**InP (zinc blende): strain along [111] under uniaxial stress required for a given volume per atom**

Problem: at which strain along [111] under uniaxial stress does the volume per atom of InP (zinc blende) reach 25.661 Å³, within 0.010 Å³? Calculations with PET-MAD-S 1.6 in UPET answer this. The set of settings for which results can be obtained is limited to -1.5, -1, -0.5 and 0 %.

At -1 %, the first run yields 25.593 Å³.

With the value too low, the next setting is chosen on the side indicated by physics: stretching a crystal usually gives it more volume. This gives 0 %, with the result 25.725 Å³.

From the last two runs, a straight line puts the target near -0.48 %. Taking the closest setting, -0.5 %, gives 25.661 Å³.

The result lies within the tolerance, and the search stops here, after three runs.